We have 15 crystals of space group P4/mmm and want one with a density of 8.31 g/cm³, give or take 0.30 g/cm³. The density is calculated with MACE-MPA-0, using MACE, for one crystal at a time. The table below lists the mean atomic mass of each candidate, which is already known.

```json
[
  {"candidate": "BaPd2AsP", "mean atomic mass (u)": 91.21},
  {"candidate": "NaScZr2O6", "mean atomic mass (u)": 34.64},
  {"candidate": "TaAl5Rh4", "mean atomic mass (u)": 72.75},
  {"candidate": "Ba2SrSn3O9", "mean atomic mass (u)": 57.49},
  {"candidate": "Ni8AsC", "mean atomic mass (u)": 55.65},
  {"candidate": "SrSi2PbO6", "mean atomic mass (u)": 44.70},
  {"candidate": "Al2CuPt3", "mean atomic mass (u)": 117.12},
  {"candidate": "Ba2Ca2HgPd3O8", "mean atomic mass (u)": 62.67},
  {"candidate": "FeCo2Pt", "mean atomic mass (u)": 92.20},
  {"candidate": "Zn2NiCu", "mean atomic mass (u)": 63.25},
  {"candidate": "Sr2LaBiO6", "mean atomic mass (u)": 61.91},
  {"candidate": "Ba2ZrSnS6", "mean atomic mass (u)": 67.70},
  {"candidate": "ZrGeO4", "mean atomic mass (u)": 37.98},
  {"candidate": "Ce2AlBiO6", "mean atomic mass (u)": 61.22},
  {"candidate": "CaAl2PbO6", "mean atomic mass (u)": 39.72}
]
```

The search is guided by a trend seen in earlier results for crystals of space group P4/mmm, where a higher mean atomic mass mostly goes with a higher density.

The first candidate is Ce2AlBiO6, and its density comes out as 7.28 g/cm³. Too low. We therefore choose TaAl5Rh4, with a higher mean atomic mass of 72.75 u, and obtain 8.55 g/cm³. This crystal meets the target of 8.31 g/cm³ within the tolerance, so it is the one we were looking for. The search took two runs.